Which of 16 crystals that contain vanadium has a density of 14.5 g/cm³, to within 0.3 g/cm³? We calculate the density with PET-OMat-S in UPET, one candidate at a time.

The following table gives the mean atomic mass of all candidates, known before the search begins.

| candidate | structure | mean atomic mass (u) |
|---|---|---|
| VGe | P2_13 | 61.8 |
| Nb5VCoRh | Pmm2 | 84.7 |
| VWSi4 | Cmmm | 57.9 |
| VMn2AlO6 | R3 | 28.4 |
| VW | R-3m | 117.4 |
| ZrHfV4 | F-43m | 78.9 |
| V2Co4Si3Ge | Amm2 | 49.5 |
| BaCaV2O6 | P-6m2 | 37.5 |
| VPb2SbO6 | Pmm2 | 68.3 |
| Li6VBr8 | Fm-3m | 48.8 |
| NbVW2Si5 | Cm | 72.4 |
| TaV2N3 | I4/mmm | 54.1 |
| VWB4 | P-6m2 | 46.3 |
| V2W3 | C2/m | 130.7 |
| NbVW2 | P2/m | 127.9 |
| Hf3VO8 | Pmmm | 59.5 |

A useful guide comes from earlier results for crystals that contain vanadium. Those with a higher mean atomic mass mostly have a higher density, so we pick candidates with this in mind. First we calculate BaCaV2O6 and find 4.6 g/cm³. This is too low, so we turn to a crystal with a higher mean atomic mass: V2W3, whose mean atomic mass is 130.7 u. It gives 14.4 g/cm³. The search is finished, since this crystal comes close enough to 14.5 g/cm³. It took two runs.